The strain along [010] under uniaxial stress at which ScAlGa2N4 (Pm) reaches the wanted transverse strain

In this part we want to find the strain along [010] under uniaxial stress at which the transverse strain of ScAlGa2N4 (Pm) reaches 0.310 %, within 0.060 %. To answer this we ran calculations with SevenNet-l3i5 in SevenNet. The runs were limited to -2, -1, +1 and +2 %, so no other settings were available to us.

At -2 %, the result is 0.562 %. Since a crystal that is stretched in one direction usually shrinks across it and our value was too high, it made sense to try -1 % next. That run gave 0.284 %. That is within the tolerance, so the search stops here. If we interpolate between our runs, the value would be exactly 0.310 % at roughly -1.09 %.